# Biaxial strain in the (001) plane needed for a given minimum direct gap in AlGa2Sb3 (I-4m2)

The question here is at which biaxial strain in the (001) plane the minimum direct gap of AlGa2Sb3 (I-4m2) reaches 0.447 eV, within 0.006 eV. It is answered with PBEsol calculations in VASP. Calculations for this entry are available only at -3, -2, -1 and 0 %.

A first calculation at 0 % returns 0.365 eV. The opening run sat at the end of the available range and fell short of the target. Only one direction is left to try, so -1 % follows, with a result of 0.415 eV. Taking a straight line through the previous two runs, the target falls at about -1.6 %, and the closest setting that can be used, -2 %, produces 0.450 eV. This result lies within the tolerance, and the search ends.